Target: band gap of ZrHfSn2S8 (Pm) at 0.685 eV ± 0.006 eV. Variable: biaxial strain in the (001) plane. Method vdW-DF-cx, program SIESTA 5.4.2. Before the runs, all structures had been relaxed with PBE+D3(BJ). Runs are available only at -2, -1, 0, +1 and +2 %.

Run 1, at 0 %: 0.738 eV. High by more than the tolerance. Second point at +1 %: 0.777 eV. Estimate by straight line: -1.4 %. Next run at -1 %: 0.705 eV. From a linear fit to the last two runs, target near -1.6 %. Closest setting -2 % gives 0.685 eV. This is within the tolerance around the target of 0.685 eV, so the search ends here after four runs.